Adjustment of biaxial strain in the (001) plane for a prescribed volume per atom of CaC2 (I4/mmm)

Sought: the biaxial strain in the (001) plane that gives CaC2 (I4/mmm) a volume per atom of 16.6 Å³, within 0.1 Å³. All runs were made with SevenNet-0+D3(BJ) in SevenNet 0.13.0. No settings other than 0, +1.5, +3 and +4.5 % were considered in the calculations.

First, a run at 0 % is performed, giving 15.6 Å³.

The next run used +1.5 %, which gave 16.1 Å³. This setting was chosen on the side indicated by physics, since stretching a crystal usually gives it more volume and the preceding value was too low.

By a linear estimate from the last two runs, the target lies at about +3.0 %. The run is made at the nearest available setting, +3 %, and gives 16.5 Å³.

This value lies within the tolerance, so the search was concluded after three runs.